Task: pick out, from 13 crystals of space group Imm2, one with a minimum direct gap of 1.621 eV (within 0.100 eV). The minimum direct gap comes from PBEsol runs in VASP 6.6.1, one crystal per run.

We start from known values. Earlier calculations give the volume per atom listed here for each candidate.

```
candidate    volume per atom (Å³)
LaSc3O6                     12.35
AlGaBP3                     17.12
Al3GaInP5                   21.30
Sr6GeCO2                    23.54
MgSc2HfO6                   11.79
Hg3Pb2Te4Se                 34.93
MgHfAl2O6                    9.47
Al3GaInAs5                  23.86
Si5Ge                       20.45
Al3GaInSb5                  30.19
Al2GaN3                     10.77
Hg2SiH2O5                   14.50
Na3LiZn2S4                  19.42
```

Earlier work on crystals of space group Imm2 helps here. In those crystals, the minimum direct gap mostly falls as the volume per atom rises. So we pick candidates accordingly. We begin with Al3GaInP5. It gives 1.324 eV. The result is below the target. We move to Na3LiZn2S4, with a smaller volume per atom of 19.42 Å³. Its result is 1.587 eV. That matches 1.621 eV. The search ends after two runs.